Target: a band gap of 3.872 eV, tolerance 0.200 eV, among 8 crystals of space group Cm. The calculations use revPBE in SIESTA 5.4.2 and treat one candidate at a time. These calculations use structures relaxed earlier with PBEsol. The mean atomic mass of each candidate, known beforehand, appears below.

```
candidate   mean atomic mass (u)
YSc2AlN4                      33
MnCoPt2B2                     88
AlB2N3                        15
NiPdPt6Si8                    98
ScAl2GaO6                     26
Sn4Se3S5                      73
Pt2SiGe3                     106
HfV3O8                        38
```

For crystals of space group Cm, earlier results link a higher mean atomic mass to a smaller band gap in most cases. The search uses this to pick candidates.

The candidate Sn4Se3S5 goes first and gives 0.654 eV. The result falls short of the target. We move to a lower mean atomic mass and pick AlB2N3 (15 u), which gives 4.449 eV. From a straight line through the last two points, the target falls at a mean atomic mass of about 24 u. We take ScAl2GaO6 (26 u), the nearest one left, and get 3.829 eV. The result matches the target of 3.872 eV within the tolerance. This is the crystal the search looks for.